Tuning the minimum optical phonon frequency of SnO2 (rutile) by biaxial strain in the (110) plane

The task is to find the biaxial strain in the (110) plane for which the minimum optical phonon frequency of SnO2 (rutile) equals 92.8 cm⁻¹, allowing 1.0 cm⁻¹. Runs are done with PBEsol in VASP. We are restricted to -0.75, 0, +0.75 and +1.5 %. Any other setting cannot be run.

Starting at 0 % gives 103.0 cm⁻¹. Result above target, direction not yet known. A further run at +1.5 % gives 118.7 cm⁻¹. Drawing a straight line through the last two points puts the target near -0.97 %. The closest setting on offer is -0.75 %. Result: 92.5 cm⁻¹. That meets the target of 92.8 cm⁻¹ within tolerance. No further runs needed.